A prescribed mean nearest-neighbour distance for SiGe2Pb (R3m) and the biaxial strain in the (11-20) plane required to reach it

The following question is considered: at which biaxial strain in the (11-20) plane is a mean nearest-neighbour distance of 2.458 Å obtained for SiGe2Pb (R3m), within 0.002 Å? It is answered by calculations with PET-OMAD-S in UPET. The settings open to calculation are restricted to -3, -2, -1 and 0 %.

A value of 2.481 Å results from the first run, at 0 %. The value obtained so far is too high. Since stretching a crystal usually moves its atoms apart, the next run is made at -1 %, which gives 2.469 Å. If the last two runs are joined by a straight line, the target is reached at about -1.9 %. The nearest setting that can be used is -2 %, where the value is 2.457 Å. The tolerance is thereby met, and no further runs are needed.